The question addressed here was at which strain along [0001] under uniaxial stress the uniaxial stress of CrFeO3 (R-3) would equal 2.3 GPa to within 0.4 GPa. It was answered with PBE calculations in VASP. The grid of settings comprised -2.4, -1.2, +1.2 and +2.4 % only.

A first calculation was made at +2.4 % and gave 4.4 GPa. Because more stretching needs more tensile stress, and the result up to that point was too high, -1.2 % was chosen next. It gave -2.2 GPa. According to a linear estimate based on the last two runs, the target lay at about +1.3 %. The next run was therefore made at +1.2 %, giving 2.2 GPa. This lay close enough to the target of 2.3 GPa, and the search stopped after three runs.